The question is which of 9 crystals that contain bismuth has a transverse speed of sound of 1.147 km/s, within 0.040 km/s. We calculate the transverse speed of sound with MACE-MPA-0+D3(BJ) in MACE, one candidate at a time.

The mean atomic mass of every candidate is known in advance, so here it is.

| candidate | mean atomic mass (u) |
|---|---|
| Ca2ScBiO6 (R-3) | 43 |
| NaBiO3 (R3c) | 56 |
| Bi5SbTe4S5 (Cm) | 122 |
| Bi3Sb5 (R3m) | 154 |
| Pb4BiSb3O14 (R-3m) | 74 |
| Al2In2Bi3P (Pmm2) | 118 |
| La2TiBiO6 (R3) | 63 |
| LaGaBi2O6 (R3) | 72 |
| Sr2TaBiO6 (P2_1/c) | 66 |

We can lean on what is known for crystals that contain bismuth. There, those with a higher mean atomic mass have mostly shown a lower transverse speed of sound, and this guides the choice.

We start with Sr2TaBiO6, and its transverse speed of sound comes out at 2.558 km/s.

We're over the target, so the next candidate should have a higher mean atomic mass. Bi3Sb5 has 154 u, and it comes out at 1.174 km/s.

This is close enough to the target of 1.147 km/s, so the search can stop with this crystal.